## Finding the strain along [1-100] under uniaxial stress that gives B (R-3m) the wanted maximum zone-centre phonon frequency without LO shift

This entry searches for the strain along [1-100] under uniaxial stress at which the maximum zone-centre phonon frequency without LO shift of B (R-3m) is 1197.38 cm⁻¹, allowing 0.60 cm⁻¹. r2SCAN calculations in VASP 6.6.1 supply the values. The setup allows runs at -0.75, 0, +0.75 and +1.5 %, with no settings in between or beyond these.

The first run, at 0 %, gives 1193.41 cm⁻¹.

The result lies below the target, and the direction is not yet known. A run at −0.75 % gives 1197.09 cm⁻¹.

This meets the target of 1197.38 cm⁻¹ within the tolerance, which ends the search.